At what strain along [001] under uniaxial stress does the uniaxial stress of AlAs (zinc blende) come to 0.78 GPa, within 0.07 GPa? Calculations with PET-MAD-S 1.6 in UPET 0.3.1 answer this. The runs are restricted to -1, -0.5, +0.5 and +1 %.

The first run, at −0.5 %, gives −0.32 GPa. The value so far is too low. Since more stretching needs more tensile stress, the next run uses +0.5 %, which gives 0.39 GPa. By a straight line through the two latest runs, the target lies at about +1.05 %, so +1 % is next, giving 0.75 GPa. As this lies within the tolerance, no further runs are needed. The search took three runs.